The aim is to find, among 12 crystals of space group Cmcm, a crystal whose transverse speed of sound is 3.6 km/s within 0.1 km/s. Each candidate is calculated in turn with PBEsol in VASP 6.6.1. The table below gives the mean nearest-neighbour distance of each candidate. All values come from earlier calculations.

```
candidate  mean nearest-neighbour distance (Å)
MgVO3                                    1.824
AgAuS                                    2.387
Si3C                                     1.920
TiSi2                                    2.486
ZrSi2                                    2.566
BaSn                                     3.271
BaPd                                     3.020
NiB                                      1.936
Ti3Ru                                    2.630
SrSn                                     3.179
CaSn                                     3.062
ZrPt                                     2.753
```

We rely on a trend found in earlier results for crystals of space group Cmcm. A larger mean nearest-neighbour distance there mostly comes with a lower transverse speed of sound. This trend informs which candidate to try.

1. Candidate 1 is Si3C. Its transverse speed of sound is 4.5 km/s.
2. The value lies above the target. The next choice is AgAuS, with a larger mean nearest-neighbour distance of 2.387 Å. It gives 1.2 km/s.
3. A linear estimate from the last two results places the target near a mean nearest-neighbour distance of 2.047 Å. The closest remaining candidate is NiB, at 1.936 Å, which gives 4.0 km/s.

The search ended without a match after three runs. Based on the results so far and the search rule, the sought crystal should have a mean nearest-neighbour distance between 1.936 Å and 2.387 Å. None of the untried candidates falls in this range. The closest result was that of NiB, with 4.0 km/s.